At what share of Cd replaced by Si does the volume per atom of TiCdNi (P-62m) come to 14.829 Å³, within 0.100 Å³? This is settled by calculations with PBEsol in the unnamed code. Runs could be performed at 0, 33.3, 66.7 and 100 % and at no other settings.

At 66.7 %, the first run yields 13.589 Å³.

The value is too low, but one run cannot show the direction. A second run at 33.3 % gives 14.409 Å³.

The last step went the right way but not far enough, so the next run is at 0 %. It gives 14.895 Å³.

This is close enough to the target, and three runs suffice.